A crystal among films with (11-20) faces with the target ionisation energy

The question was which of these 11 films with (11-20) faces reaches an ionisation energy of 6.0 eV, give or take 0.1 eV. I worked through them one by one with r2SCAN+rVV10 in the unnamed code. From earlier calculations, the band gap of each candidate is already known:

```
candidate	crystal structure	film	band gap (eV)
Zn2AsBr(11-20)	R3m	4.0 Å	2.79
Sc2Tl5Bi3Te10(11-20)	–	11 Å, Sc at the surface	0.70
Pb5Te3Se2(11-20)	R-3m	4.5 Å	1.52
InGaZnO4(11-20)	R3m	8.4 Å	1.88
MgZnO2(11-20)	R3m	8.1 Å	2.26
MgZn3O4(11-20)	P3m1	6.6 Å	2.20
NaCoO2(11-20)	R-3m	10.1 Å	0.52
Al4SbAsP2(11-20)	R3m	6.0 Å	0.34
Cs2TiBr3Cl3(11-20)	R3m	3.7 Å	2.26
LiNbO3(11-20)	R3c	5.1 Å	4.04
BaMg2As2(11-20)	P-3m1	13.4 Å	1.69
```

Among films with (11-20) faces, a larger band gap has mostly gone with a higher ionisation energy in earlier results. I let that steer which candidate to try.

I began with MgZnO2(11-20) and found an ionisation energy of 5.6 eV. Too low. Next I took Zn2AsBr(11-20), whose band gap is larger (2.79 eV), and got 6.0 eV. So this one fits, and I did not need to look further.